**Finding the pressure that gives Sn (diamond) a chosen volume per atom**

For Sn (diamond), the question is which pressure brings the volume per atom to 34.71 Å³ within 0.08 Å³. Calculations with PET-MAD-S 1.6 in UPET 0.3.1 were used to find out. Because the available runs cover just 0, 0.5, 1 and 2 GPa, the question can only be answered to the resolution of these settings.

A first run was made at 0 GPa, and the result is 35.63 Å³. It is known that pressure lowers the volume per atom. As the result up to this point was too high, this pointed towards 0.5 GPa, which gave 35.18 Å³. A linear estimate based on the last two runs gives about 1.02 GPa. The nearest available setting is 1 GPa, and there the result is 34.76 Å³. This lies close enough to the target of 34.71 Å³, and the search was therefore stopped after three runs.